### Screening crystals that contain chromium by formation energy

Among 10 crystals that contain chromium, one with a formation energy of -2.34 eV/atom, within 0.09 eV/atom, was sought. Candidates were calculated one after another with PBEsol in the unnamed code. Each candidate's mean nearest-neighbour distance, as obtained in earlier calculations, is given in the following table.

```
candidate   structure  mean nearest-neighbour distance (Å)
Cr2F5            C2/c                                1.914
CrWMoTeS12         P4                                2.158
NbCr2        P6_3/mmc                                2.540
Zr2Cr2ReW        C2/m                                2.710
CrN         rock salt                                2.025
CrMoGe2S2        P2/m                                2.352
Nb2CrWN2         P4mm                                2.096
CrMo3C2N2       P-6m2                                2.114
TaCrO4         Pmn2_1                                1.908
CrW3C2N2         Fmm2                                2.133
```

The search drew on earlier results for crystals that contain chromium, in which a larger mean nearest-neighbour distance mostly coincided with a higher formation energy.

1. For NbCr2, the first candidate, the result was -0.02 eV/atom.
2. The result lay above the target. The next candidate, TaCrO4, had a smaller mean nearest-neighbour distance (1.908 Å) and gave -2.35 eV/atom.

With this result inside the tolerance, the crystal was identified and no further candidates were examined. The search used two runs.